14 crystals of space group Cmcm. Looking for a linear thermal expansion coefficient at 300 K of 33 ×10⁻⁶/K (within 1 ×10⁻⁶/K). One calculation per candidate, PBEsol in VASP.

The table lists the shear modulus for each candidate. These values come from earlier calculations.

| candidate | shear modulus (GPa) |
|---|---|
| MgSO4 | 52.08 |
| VAlO4 | 70.18 |
| LaPd | 19.60 |
| K2AuBi | 7.58 |
| HfAl | 77.20 |
| K2AgP | 12.78 |
| AlMoB | 150.16 |
| InBr | 9.81 |
| K2AuSb | 8.77 |
| VGaO4 | 57.88 |
| BaPb | 14.10 |
| AlWB | 154.43 |
| NbSi | 103.25 |
| SrSi | 33.05 |

Among crystals of space group Cmcm, earlier results link a higher shear modulus to a smaller linear thermal expansion coefficient at 300 K in most cases. The choice follows this.

Began with NbSi, which gives 8 ×10⁻⁶/K. This is below the target, so a crystal with a lower shear modulus is next: K2AuBi, with 7.58 GPa. It gives 35 ×10⁻⁶/K. Linear estimate for shear modulus: 14.67 GPa. BaPb is closest among those left, with 14.10 GPa. Value 16 ×10⁻⁶/K. Under target, so lower shear modulus next. Candidate K2AuSb, shear modulus 8.77 GPa. Result: 34 ×10⁻⁶/K. That matches the target of 33 ×10⁻⁶/K. This is the crystal we looked for.